Finding the biaxial strain in the (010) plane that gives Ti2W2Si3Ge (Pmm2) a target density of states near the Fermi level

The aim is to find the biaxial strain in the (010) plane that brings the density of states near the Fermi level of Ti2W2Si3Ge (Pmm2) to 0.382 states/eV per atom, with a tolerance of 0.004 states/eV per atom. Runs were done with revPBE in SIESTA. The available settings are limited to -2, -1, 0, +1 and +2 %.

A first calculation was made at 0 %, giving 0.420 states/eV per atom. As the result is too high and the direction is not yet clear from one point, +2 % was tried as well. This gives 0.466 states/eV per atom.

A straight line through the last two runs reaches the target at about -1.7 %. The nearest available setting is -2 %, which gives 0.380 states/eV per atom. This falls within the tolerance, so the search is complete after three runs.

A summary of all runs, in the order of execution, is given here.

| strain (%) | DOS within 0.2 eV of the Fermi level (states/eV per atom) |
|---|---|
| 0 | 0.420 |
| 2 | 0.466 |
| -2 | 0.380 |